### Locating a given density of states near the Fermi level among crystals of the CsCl type

The question addressed was which of 9 crystals of the CsCl type would have a density of states near the Fermi level of 0.556 states/eV per atom with a tolerance of 0.050 states/eV per atom. Calculations with PBEsol+SOC in VASP 6.6.1 were performed on one candidate at a time. The atomic positions and cell shapes were taken from an earlier relaxation with r2SCAN.

The candidates are listed below together with their mean atomic mass, which was known in advance.

| candidate | mean atomic mass (u) |
|---|---|
| NiSn | 89 |
| NiPt | 127 |
| VPt | 123 |
| NbMo | 94 |
| NbPt | 144 |
| InAg | 111 |
| TaPt | 188 |
| TiPt | 121 |
| AlNi | 43 |

Earlier results for crystals of the CsCl type showed that those with a higher mean atomic mass mostly had a higher density of states near the Fermi level, and this guided the choice of candidates.

TaPt was calculated first, and its density of states near the Fermi level was found to be 1.397 states/eV per atom. The value lay above the target, so the search moved to a lower mean atomic mass. For NiPt, with 127 u, the calculation gave 1.697 states/eV per atom. The outcome for NiPt did not follow the rule of thumb, showing that the mean atomic mass was only a partial guide, and the search continued. Being too high, the result led to the choice of NiSn, a crystal with a lower mean atomic mass of 89 u, which yielded 0.570 states/eV per atom. The crystal was therefore the one sought, and the search concluded.